For SiGeO4 (Cmmm), the strain along [010] under uniaxial stress required for a maximum zone-centre phonon frequency without LO shift of 830.1 cm⁻¹ within 2.0 cm⁻¹ is located by successive optB88-vdW runs in CP2K 2026.2. Calculations are available only at the following settings: 0, +1, +2 and +3 %.

The first setting, 0 %, yields 854.5 cm⁻¹.
An extreme setting was tried first. Its result was too high, which leaves only the settings on one side of it. Of these, +1 % is run next and gives 841.8 cm⁻¹.
From a straight line through the last two runs, the target lies at about +1.9 %. The run at +2 %, the closest available setting, gives 831.2 cm⁻¹.
This agrees with the target within the tolerance. The search ends after three runs.